Identifying a candidate with the required density among crystals of space group P4/nmm

Among 14 crystals of space group P4/nmm, one is sought whose density equals 10.4 g/cm³ to within 0.2 g/cm³. Calculations with CHGNet 0.3.0 in the chgnet package are made for a single candidate at a time. The mean atomic mass is already known for every candidate and is listed below.

```
candidate  mean atomic mass (u)
LaNiBN                     55.6
LiLaSO                     48.5
LaPt2Si2                  117.0
NaMnSb                     66.6
YPt2Si2                   107.0
TiAg                       77.9
LaZnPO                     62.8
BaCdSbF                    97.6
EuPd2Ge2                  102.0
CeRuPO                     72.0
GdCuSb2                   116.1
KLaTiO4                    41.4
Ba2TeSe                   120.3
BaMnGe                     88.3
```

Among crystals of space group P4/nmm, a higher mean atomic mass has mostly gone with a higher density in earlier results. This trend is used to choose which candidate to try.

The search starts with CeRuPO, which gives 7.5 g/cm³. The value falls short of the target, so the next candidate should have a higher mean atomic mass. YPt2Si2, at 107.0 u, gives 10.2 g/cm³. This is the crystal that was sought, and the search ends here.